## Reaching a chosen density in TaNbO5 (Pmm2) by adjusting the strain along [001] under uniaxial stress

We determine the strain along [001] under uniaxial stress at which the density of TaNbO5 (Pmm2) reaches 5.94 g/cm³ within 0.01 g/cm³, using PBE calculations in VASP. We considered exclusively the values -3, -2, -1 and 0 %.

The first run, at 0 %, gives 5.90 g/cm³. The value so far is too low. Since stretching a crystal usually lowers its density, the next run uses -1 % and gives 5.94 g/cm³. Agreement with the target of 5.94 g/cm³ is within the tolerance, which concludes the search after two runs.